This section looks for a crystal among 8 films with (11-20) faces that contain sulfur whose ionisation energy is 4.81 eV, give or take 0.04 eV. Candidates are calculated one by one with PBEsol in VASP 6.6.1.

The table below summarizes what earlier calculations give for the mean nearest-neighbour distance of each candidate.

| candidate | crystal structure | film | mean nearest-neighbour distance (Å) |
|---|---|---|---|
| Ge2TeS(11-20) | R3m | 4.0 Å | 2.519 |
| NaYS2(11-20) | R-3m | 7.9 Å | 2.646 |
| NaGdSeS(11-20) | R3m | 8.1 Å | 2.698 |
| Mg3Hg2SeS4(11-20) | R3m | 8.2 Å | 2.437 |
| Mg2SeS(11-20) | R-3m | 7.5 Å | 2.483 |
| ZnHgSeS(11-20) | R3m | 8.1 Å | 2.365 |
| BaHfS3(11-20) | P3m1 | 8.9 Å | 2.539 |
| ZrHgS3(11-20) | R-3c | 6.6 Å | 2.428 |

Looking at earlier results for films with (11-20) faces that contain sulfur, a larger mean nearest-neighbour distance usually comes with a lower ionisation energy. The search makes use of this.

Starting with ZrHgS3(11-20), the calculation gives 6.01 eV.

With the result above the target, we try NaYS2(11-20), whose mean nearest-neighbour distance of 2.646 Å is larger. Its result is 5.03 eV.

The last two results, joined by a straight line, suggest a mean nearest-neighbour distance of about 2.695 Å. The closest remaining match is NaGdSeS(11-20), with 2.698 Å, giving 4.80 eV.

That settles it: this is the crystal the search set out to find.